Calculations with PBEsol in GPAW determine the share of S replaced by Se that brings the mean nearest-neighbour distance of Cd2HgS3 (P3m1) to 2.58 Å within 0.01 Å. Runs are possible only at 0, 16.7, 66.7, 83.3 and 100 %.

The first run, at 100 %, gives 2.64 Å.

The first run used the extreme setting, and its value was too high, so only settings on one side remain. Next is 66.7 %, giving 2.58 Å.

That matches 2.58 Å within tolerance, and the search stops here, after two runs.